At which strain along [001] under uniaxial stress does the maximum zone-centre phonon frequency without LO shift of SiGe3 (C2/m) reach 404.6 cm⁻¹, within 0.6 cm⁻¹? Calculations with MACE-MPA-0 in MACE 0.3.16 answer this. The available settings are 0, +1, +2 and +3 %, and no other values can be run.

At 0 %, the first calculation gives 408.8 cm⁻¹. Next comes +2 %, which gives 401.1 cm⁻¹. It is chosen because the first run, made at the extreme setting, gave a value that was too high, so only settings on the opposite side are left to try. The linear estimate from the last two runs is about +1.1 %. The closest setting we can use is +1 %, and there the result is 404.8 cm⁻¹. No more runs are needed, since this result is within the tolerance of the target.